The task is to pick, from 9 crystals that contain indium, a crystal whose mean nearest-neighbour distance is 2.475 Å, give or take 0.020 Å. Each candidate is calculated in turn with PBEsol, using Quantum ESPRESSO. To guide the search, we can use the mean atomic mass, which is known for all candidates. Here it is:

```
candidate	structure	mean atomic mass (u)
AlIn4Sb3P2	Imm2	91.3
AlInO2	P6_3/mmc	43.4
Al2InSb2As	P3m1	81.2
Al3InAs4	R3m	61.9
In8SbAs2P5	R3m	84.1
TiInF4	P-43m	39.8
GaIn3AsP3	Amm2	72.8
InAuO2	R-3m	85.9
YGa3In2N6	P31m	51.0
```

Let us use what is already known about crystals that contain indium. For these crystals, earlier results show that a higher mean atomic mass mostly comes with a larger mean nearest-neighbour distance, and this helps us decide which candidate to try.

Our first choice is TiInF4, and the calculation gives 1.972 Å.

Since the value is too low, a crystal with a higher mean atomic mass is chosen next. This is GaIn3AsP3, with 72.8 u, and it gives 2.462 Å.

We can stop here: this crystal meets the target of 2.475 Å.